# Going through crystals of three elements to match a maximum zone-centre phonon frequency without LO shift

The goal is to find, among 10 crystals of three elements, one with a maximum zone-centre phonon frequency without LO shift of 538.21 cm⁻¹ to within 20.00 cm⁻¹. We compute the maximum zone-centre phonon frequency without LO shift candidate by candidate, using PBE in VASP. From earlier calculations we already know the volume per atom of each candidate:

\begin{tabular}{lrr}
\hline
candidate & structure & volume per atom (Å³) \\
\hline
TaO2F & P4/mmm & 15.52 \\
LuYO3 & R32 & 14.40 \\
CdFeCo2 & Heusler & 13.27 \\
Al2CdS4 & spinel & 19.92 \\
CoNiB2 & Pmc2\_1 & 7.93 \\
MgZnO2 & P4/mmm & 9.91 \\
SrZrO3 & cubic perovskite & 14.55 \\
K4HgP2 & R-3m & 36.68 \\
VGaC2 & R3m & 12.21 \\
Al3InN4 & P-43m & 11.84 \\
\hline
\end{tabular}

Going by earlier results for crystals of three elements, those whose volume per atom is larger mostly have a maximum zone-centre phonon frequency without LO shift that is lower. That steers the next pick.

1. Starting with K4HgP2, we get a maximum zone-centre phonon frequency without LO shift of 311.67 cm⁻¹.
2. This undershoots. The search turns to Al2CdS4, whose volume per atom is smaller at 19.92 Å³. The result is 413.51 cm⁻¹.
3. Below the target. Next is LuYO3, whose volume per atom is smaller at 14.40 Å³, giving 576.79 cm⁻¹.
4. A linear estimate from the last two results suggests a volume per atom of roughly 15.70 Å³. The nearest remaining candidate is TaO2F, with 15.52 Å³, and it gives 513.47 cm⁻¹.
5. The result lies below the target. The next candidate therefore has a smaller volume per atom, namely SrZrO3 at 14.55 Å³, and gives 538.69 cm⁻¹.

Here we have it: this crystal is the one we wanted.